# A hunt through crystals that contain aluminium for a target band gap

Among 10 crystals that contain aluminium, we calculate the band gap of one candidate at a time with PW91 in GPAW, looking for one within 0.10 eV of 1.48 eV. Before these calculations, the structures had been relaxed with PBEsol.

The table below gives the mean atomic mass, which is known for all candidates:

| candidate | structure | mean atomic mass (u) |
|---|---|---|
| Al4Ga2Sb3P3 | Pm | 59 |
| Zr2AlN | P6_3/mmc | 56 |
| LuTa2AlO8 | Immm | 58 |
| AlBiO4 | P3_221 | 50 |
| Al2GaInO6 | R3 | 33 |
| AlSbSe2O2 | Cmmm | 56 |
| Al3Ga2InSb6 | Cm | 89 |
| Al3InO6 | Cm | 29 |
| AlCu2Ag | P3m1 | 65 |
| Al4Ga2Sb3As3 | Pm | 70 |

Among crystals that contain aluminium, a higher mean atomic mass has mostly gone together with a smaller band gap in earlier results. That helps decide which candidate to try.

The first candidate is Al4Ga2Sb3P3, with a band gap of 0.43 eV.

The result is below the target, so we turn to a crystal with a lower mean atomic mass, namely AlBiO4 (50 u), which gives 1.29 eV.

That falls short of the target, which points to a lower mean atomic mass. The choice is Al2GaInO6, with a mean atomic mass of 33 u, and it comes out at 3.26 eV.

So the search closes without a find. To reach the target of 1.48 eV, the guiding rule and the numbers gathered so far call for a mean atomic mass between 33 u and 50 u. None of the candidates left to try sits there, and the nearest value we saw was 1.29 eV, for AlBiO4.